I sought the biaxial strain in the (0001) plane at which the Fermi velocity of FeNiPt (P3m1) comes to 4.167 ×10⁵ m/s with a tolerance of 0.010 ×10⁵ m/s, running WC calculations in FLEUR MaX-R8.1 at several settings. I did not relax the structures with the method used for the properties but beforehand, with PBE. The available data are limited to the settings -1.5, -1, -0.5 and 0 %.

The first run, at −1 %, gives 4.101 ×10⁵ m/s. That is too low, but from one point alone I cannot tell which direction raises it. I therefore tried 0 % and obtained 3.953 ×10⁵ m/s. On a linear estimate from the last two runs, the target lies at about −1.45 %. The next run was therefore at −1.5 %, which is as close as the settings allow, and it gives 4.170 ×10⁵ m/s. With this result inside the tolerance, no further runs are needed. The search took three runs.